Out of 11 crystals that contain antimony, the search looks for one with a minimum direct gap of 0.711 eV ± 0.100 eV. Each candidate is calculated in turn with PBEsol in ABINIT. For reference, the formation energies of the candidates, taken from earlier calculations, are as follows.

```
candidate       structure  formation energy (eV/atom)
InAlSb2              P3m1                     -0.0784
Ga4Sb2AsP              Cm                     -0.1859
Hf4CoIr3Sb4         P-43m                     -0.8616
AlGa2Sb2P           I-4m2                     -0.1527
Li4YSbO6               C2                     -2.2618
LiSbTe2              R-3m                     -0.4425
ZrCoSb       half-Heusler                     -0.8216
Al3SbAs2            I-4m2                     -0.3053
Ca2AlSbO6           Fm-3m                     -2.5377
Li2PbSb2O7         I4/mmm                     -1.5242
Al4Sb2AsP            P3m1                     -0.2491
```

The search draws on a tendency seen in earlier results for crystals that contain antimony, where those with a higher formation energy mostly have a smaller minimum direct gap.

Calculated first, Li4YSbO6 has a minimum direct gap of 3.764 eV.

The value is above the target. Next comes a crystal with a higher formation energy: AlGa2Sb2P, at -0.1527 eV/atom. Its result is 0.525 eV.

A straight line through the last two results puts the target at a formation energy of about -0.2738 eV/atom. Of the remaining candidates, Al4Sb2AsP comes nearest (-0.2491 eV/atom) and gives 0.321 eV.

Al4Sb2AsP moved the result away from the target, showing that the formation energy is not all that matters. Since the result is below target, LiSbTe2 is chosen for its lower formation energy of -0.4425 eV/atom. It gives 0.732 eV.

This crystal is the one that was sought, and the search ends here.